Determination of the pressure that gives MgAu (CsCl type) a specified Fermi velocity

To establish the pressure that gives MgAu (CsCl type) a Fermi velocity of 13.47 ×10⁵ m/s, within 0.01 ×10⁵ m/s, a series of LDA calculations is run in FLEUR. Structural relaxation had been performed separately, with PBEsol, before the values reported here were computed. Calculations are available only at 0, 5, 10 and 15 GPa.

Initially, a run is made at 10 GPa. It returns 13.65 ×10⁵ m/s.

The value is higher than the target. To establish which way to proceed, a second calculation is performed at 0 GPa, which yields 13.47 ×10⁵ m/s.

This is within the tolerance of the target, and the search ends here.